Which of 10 films that contain vanadium has a density of states near the Fermi level of 0.535 states/eV per atom, within 0.020 states/eV per atom? Candidates are calculated one at a time with PBEsol in Quantum ESPRESSO 7.5.

Values of the mean nearest-neighbour distance from earlier calculations are available for the candidates and are summarised below.

\begin{tabular}{lrrr}
\hline
candidate & crystal structure & film & mean nearest-neighbour distance (Å) \\
\hline
Ta2V3Si(10-10) & P6\_3/mmc & 8.4 Å & 2.49 \\
Ti2VCN2(010) & Immm & 4.2 Å & 2.00 \\
Sc2V(11-20) & P-6m2 & 9.4 Å & 2.77 \\
TaVO4(100) & Cmmm & 6.6 Å & 1.88 \\
TaVN2(11-20) & P-6m2 & 5.7 Å & 1.99 \\
NbVCO(11-20) & R3m & 4.6 Å & 2.01 \\
TiVN2(110) & P4/mmm & 8.3 Å & 2.01 \\
VAlO3(0001) & R-3 & 18.2 Å & 1.87 \\
NbVO4(110) & I4\_1md & 7.0 Å & 1.88 \\
Ta3V2C5(001) & Immm & 15.3 Å & 2.13 \\
\hline
\end{tabular}

The choice was guided by earlier results for films that contain vanadium, in which a larger mean nearest-neighbour distance mostly comes with a higher density of states near the Fermi level.

The first calculation is for NbVCO(11-20) and gives 0.624 states/eV per atom. The result is too high, so a crystal with a smaller mean nearest-neighbour distance is chosen next: TaVO4(100), with 1.88 Å. It gives 0.311 states/eV per atom. A straight line through the last two results puts the target at a mean nearest-neighbour distance of about 1.97 Å. Of the candidates left, TaVN2(11-20) comes nearest, with 1.99 Å, and it gives 0.526 states/eV per atom. This crystal is therefore the one that was looked for.